## A crystal with a chosen minimum direct gap among crystals that contain cadmium

Which of 12 crystals that contain cadmium has a minimum direct gap of 4.141 eV, within 0.100 eV? We calculate the minimum direct gap for one candidate at a time, using HSE06@PBE in GPAW 26.7.0. The crystal structures were relaxed with PBEsol before these calculations. For each candidate, the mean atomic mass is known in advance. The values are listed here.

| candidate | structure | mean atomic mass (u) |
|---|---|---|
| BeCdNCl | P3m1 | 42.7 |
| Mg3CdF8 | C2/m | 28.1 |
| Mg2ZnCdO4 | C2/m | 36.3 |
| CsCdBr3 | cubic perovskite | 97.0 |
| Al2CdS4 | spinel | 42.1 |
| Zn5CdSe3S3 | Cm | 64.4 |
| MgAlGa3CdO8 | R3m | 35.8 |
| Al2CdTe4 | I-4 | 96.7 |
| MgCd2S3 | I-4m2 | 57.6 |
| Be2CdN2 | P-3m1 | 31.7 |
| Na2CdSnS4 | I-42m | 50.7 |
| Cd4HgSe5 | Imm2 | 104.5 |

The choice was guided by earlier results for crystals that contain cadmium. In that group, those with a higher mean atomic mass mostly have a smaller minimum direct gap. The search begins with Na2CdSnS4. Its minimum direct gap is 3.139 eV. That value is too low. We move to a lower mean atomic mass and take MgAlGa3CdO8, whose mean atomic mass is 35.8 u. The result is 4.154 eV. That matches the target of 4.141 eV within the tolerance. The search ends with this crystal.